**Searching among crystals that contain phosphorus for a crystal with a chosen shear modulus**

Using the unnamed code with PBEsol, the workflow calculates the shear modulus of 9 crystals that contain phosphorus one by one until it finds a value of 48 GPa, within 2 GPa. Each candidate's formation energy has been calculated before, and the table below summarizes these results.

```
candidate          formation energy (eV/atom)
AlGa3Bi3P (Pmm2)                         0.00
Cd2SiSnP4 (I-4)                         -0.15
GaBP2 (Cm)                              -0.30
Al2In4Sb3P3 (Cm)                        -0.15
AlGa2In3P6 (P3m1)                       -0.30
LiPTeO6 (Imma)                          -1.54
Ga2BP3 (Cmc2_1)                         -0.33
NaHgP (P6_3mc)                          -0.20
Al2Ga3In2BP8 (Pm)                       -0.29
```

Among crystals that contain phosphorus, earlier results show that those with a higher formation energy mostly have a lower shear modulus. This guides the choice of the next candidate.

The first calculation, for Al2In4Sb3P3, yields 28 GPa.

The result falls short of the target, so the search moves to Ga2BP3, whose formation energy of -0.33 eV/atom is lower. It gives 73 GPa.

From the last two points, a linear estimate suggests a formation energy of roughly -0.23 eV/atom. The candidate nearest to this is NaHgP, with -0.20 eV/atom, and its result is 13 GPa.

Drawing a straight line through the two most recent results places the target near a formation energy of -0.28 eV/atom. The nearest remaining crystal is Al2Ga3In2BP8, at -0.29 eV/atom, which yields 47 GPa.

Since the result lies within the tolerance around the target of 48 GPa, this crystal is the one sought, and the search is complete.